At which biaxial strain in the (001) plane does the maximum zone-centre phonon frequency without LO shift of TaW (Cmmm) reach 185.7 cm⁻¹? A deviation of 0.5 cm⁻¹ is allowed. The runs use PET-OMat-S in UPET. The settings at which a calculation may be performed are restricted to -1.2, 0, +1.2 and +2.4 %.

The first run is at −1.2 %. It gives 189.3 cm⁻¹.

An end setting was tried first, and the value was too high. The remaining settings all lie on one side of it. Next comes +1.2 %, which gives 181.9 cm⁻¹.

A straight line through the last two runs reaches the target at about 0.0 %. The nearest available setting is 0 %. It gives 185.5 cm⁻¹.

The target is met within the tolerance. That ends the search after three runs.